Calculations with PET-MAD-S 1.6+D3(BJ) in UPET 0.3.1 are used to find the biaxial strain in the (010) plane at which the density of ZrCl4 (P2/c) comes to 2.92 g/cm³, allowing a deviation of 0.01 g/cm³. Only the settings -2.4, -1.2, 0, +1.2 and +2.4 % are accessible to calculation.

At 0 %, the starting point, the result is 2.83 g/cm³. The value obtained so far is too low. Since stretching a crystal usually lowers its density, the next run is made at −2.4 %, which gives 2.91 g/cm³. This value lies within the tolerance, so no further runs are needed.